# Finding the thickness of a hydrogen-capped film with (10-10) faces that gives SiC (wurtzite) a chosen minimum direct gap

Using VASP with HSEsol, we search for the thickness of a hydrogen-capped film with (10-10) faces at which SiC (wurtzite) reaches a minimum direct gap of 3.947 eV, within 0.030 eV. The crystal structures were relaxed beforehand with PBE, a different method from the one used for these values. Calculations are available only at the following settings: 5.4, 8, 10.7 and 13.4 Å.

The first run, at 13.4 Å, gives 3.873 eV.

Since the first run already sat at one end of the range of settings and its value was too low, the remaining candidates all lie on one side of it. Of these, 8 Å comes next, and it gives 4.126 eV.

Since the target falls between the values at 8 Å and 13.4 Å, we try 10.7 Å, which lies between them, and obtain 3.961 eV.

The result lies within the tolerance, so no further runs are needed.